Target minimum direct gap in crystals that contain arsenic

Among 15 crystals that contain arsenic, the target is a minimum direct gap of 3.08 eV to within 0.10 eV. Calculations use PBEsol in GPAW 26.7.0 and treat one candidate at a time. Before the property calculations, each structure was relaxed with PBE.

The mean atomic mass of each candidate is already known and listed below.

```
candidate              mean atomic mass (u)
Al2AsP (P3m1)                         39.96
LiAlAs2O7 (C2)                        26.89
AlGaInAs3 (Imm2)                      72.72
CaAs2H4O8 (P-1)                       21.46
Al3SbAs2O12 (C2)                      30.25
Al2GaAs3 (I-4m2)                      58.08
MgAs2H4O8 (P-1)                       20.41
Al3BiAs2O12 (C2)                      35.10
Al6Sb2AsP3 (C2)                       47.77
LiMgAs (half-Heusler)                 35.39
Al2Ga3InAs6 (Cm)                      68.96
RbLaAl2As2 (Pm)                       71.36
Li3AsO4 (Pnma)                        19.97
Al2GaAsP2 (Imm2)                      43.43
Ga2B3As2N3 (Cm)                       36.37
```

Earlier results show a trend for crystals that contain arsenic. Those whose mean atomic mass is higher mostly have a smaller minimum direct gap, and this guides the selection.

The first candidate is Al2GaAsP2, with a minimum direct gap of 1.49 eV.

To bring the value up, CaAs2H4O8 is chosen for its lower mean atomic mass of 21.46 u. It yields 3.84 eV.

Too high. Next is Al3SbAs2O12, whose mean atomic mass is higher at 30.25 u. Result: 3.15 eV.

This crystal fits the requirement within the tolerance, which completes the search after three runs.